Which of 10 crystals of two elements has a phonon-limited resistivity at 300 K of 8.26 μΩ cm, within 1.00 μΩ cm? We calculate the phonon-limited resistivity at 300 K one candidate at a time with PBEsol in the unnamed code.

The candidates and their Drude plasma energy, as found in earlier calculations, are these:

\begin{tabular}{lrr}
\hline
candidate & structure & Drude plasma energy (eV) \\
\hline
CaLi & CsCl type & 5.4 \\
ZrAl & Cmcm & 4.3 \\
NiRu2 & P-62m & 4.7 \\
SnSb & rock salt & 8.9 \\
AlCu & WC type & 6.2 \\
NbRe2 & CdI2 type & 8.4 \\
Cu3Pt & Pmmm & 6.3 \\
AuPd3 & Cu3Au type & 6.5 \\
SrZn5 & P6/mmm & 6.0 \\
Hf3N2 & R-3m & 3.2 \\
\hline
\end{tabular}

We choose candidates with one rule in mind: in earlier results for crystals of two elements, those with a higher Drude plasma energy mostly had a lower phonon-limited resistivity at 300 K.

The first candidate is NbRe2, with a phonon-limited resistivity at 300 K of 15.72 μΩ cm. The last value is too high. A higher Drude plasma energy points to SnSb, at 8.9 eV, which gives 9.23 μΩ cm. This crystal meets the target, and the search ends after two runs.